This search covers 9 crystals of four elements, and the aim is a Young's modulus of 232 GPa within 5 GPa. Candidates are calculated one by one with PBE in the unnamed code. Listed below is the volume per atom of every candidate, as obtained in earlier calculations.

```
candidate     structure  volume per atom (Å³)
Al3Ga3Ni2Pt2         Pm                  15.3
MgScTlAg          F-43m                  21.1
Ti2Mo2CN          I-4m2                  12.8
Zr2AsP3S12           Pm                  26.2
ZrZnCu2S4           I-4                  20.3
AlIn2Sb2P          P3m1                  30.9
Mg2ZnCdTe4           Pm                  33.6
SrZrAg2Se4         Cmm2                  25.9
ZrSiN2O            P2_1                  16.1
```

Guiding the choice is a trend seen in earlier results for crystals of four elements, where a larger volume per atom mostly goes with a lower Young's modulus.

First in line is MgScTlAg, whose Young's modulus is 71 GPa. The value lies below the target, so the search turns to a smaller volume per atom and takes Ti2Mo2CN, at 12.8 Å³. This gives 233 GPa. With this result, the crystal sought has been found.